For NiSi2 (fluorite), the question is which biaxial strain in the (110) plane gives a Fermi velocity of 6.726 ×10⁵ m/s within 0.004 ×10⁵ m/s. Each run is an LDA calculation in FLEUR. The crystal structures were relaxed beforehand with r2SCAN. The entries for this crystal cover 0, +0.75, +1.5 and +2.25 % and no other settings.

A first calculation at 0 % yields 6.732 ×10⁵ m/s. Because the first run, at the end of the range, gave too high a value, all remaining candidates lie on one side. The next is +1.5 %, with a result of 6.659 ×10⁵ m/s.

Between 0 % and +1.5 % lies the target. At +0.75 %, the result is 6.723 ×10⁵ m/s. The result meets the target of 6.726 ×10⁵ m/s within the tolerance. The search is complete. The runs, interpolated, place exactly 6.726 ×10⁵ m/s near +0.500 %.